I want to find, among 10 crystals that contain caesium, one with a refractive index of 2.3, within 0.1. I compute the candidates one after another with PBEsol in Quantum ESPRESSO.

From earlier calculations I already have the minimum direct gap for every candidate:

```
candidate                  minimum direct gap (eV)
CsBr (CsCl type)                               4.4
Cs3BrCl2 (Immm)                                4.5
Cs2HgSe (Heusler)                              1.9
CsKMgTe2 (P-4m2)                               1.5
Cs2PdC2 (P-3m1)                                1.7
CsCl (P6_3/mmc)                                4.6
CsHF2 (I4/mcm)                                 6.6
CsSbP2O8 (P-3)                                 3.3
CsSrH3 (cubic perovskite)                      2.5
Cs3RbCl4 (Im-3m)                               5.0
```

Earlier results for crystals that contain caesium show that those with a larger minimum direct gap mostly have a lower refractive index. I use this to guide the choice of the next candidate. I start with CsCl. Its refractive index comes out as 1.5. Since the result falls short of the target, I choose Cs2PdC2, with a smaller minimum direct gap of 1.7 eV. It yields 2.3. The target of 2.3 is met by Cs2PdC2, with 2.3. This concludes the search after two runs.